### Looking for the number of layers that gives CaCl2 (R-3m) the wanted ionisation energy

At which number of layers does the ionisation energy of CaCl2 (R-3m) come to 8.352 eV, give or take 0.020 eV? We answer this with rev-vdW-DF2 runs in VASP. The available settings are limited to 1, 2, 3 and 5 layers, and the answer must be sought among these.

We started at 3 layers and got 8.076 eV. That is too low, and one run doesn't show which way to go, so we tried 1 layer next. It gives 8.349 eV. Close enough to 8.352 eV, so we're done.